At which biaxial strain in the (0001) plane does the strain normal to the plane of HfSnSe4 (P-3m1) come to -0.119 %, give or take 0.020 %? We answer this with MACE-MPA-0+D3(BJ) runs in MACE. The available settings are limited to -1.6, -0.8, +0.8 and +1.6 %, and the answer must be sought among these.

First run at -1.6 %: 0.096 %. +0.8 % is the next setting to try, since the current value is too high and a crystal that is stretched in a plane usually gets thinner across it. It comes out at -0.125 %.

That is within the tolerance, so the search stops here after two runs. By interpolation between runs, -0.119 % exactly would sit at about +0.735 %.